Selecting from crystals of space group R32 by band gap

Which of 10 crystals of space group R32 has a band gap of 1.25 eV, within 0.10 eV? The band gap is calculated with PBE in Quantum ESPRESSO, one candidate at a time.

Each candidate's formation energy is known from earlier calculations and appears in the following table.

```
candidate  formation energy (eV/atom)
LaTi2BiO6                     -2.6080
CdSnO3                        -1.3592
ScCrO3                        -2.7009
Mg5In                         -0.0418
NaLiTa2O6                     -2.6523
Zr3Mo3Bi2                      0.0586
LiCuRu2O6                     -1.0111
Ta3Nb3Pb2                      0.1979
BaZrAl2O6                     -2.8376
SrSc2B2O7                     -2.9710
```

Earlier results for crystals of space group R32 show that those with a higher formation energy mostly have a smaller band gap, and this guides the choice. The first calculation, for Zr3Mo3Bi2, gives 0.00 eV. That is too low, so a crystal with a lower formation energy comes next: LiCuRu2O6, with -1.0111 eV/atom. It gives 0.00 eV. The value falls short, so the next candidate has a lower formation energy: LaTi2BiO6 (-2.6080 eV/atom), giving 0.00 eV. Too low, so the search moves to a lower formation energy. SrSc2B2O7, at -2.9710 eV/atom, gives 4.52 eV. A linear estimate puts the target near a formation energy of -2.7084 eV/atom, so ScCrO3, the nearest remaining at -2.7009 eV/atom, comes next. The result is 1.29 eV. Its result matches the target of 1.25 eV within the tolerance, and the search stops after five runs.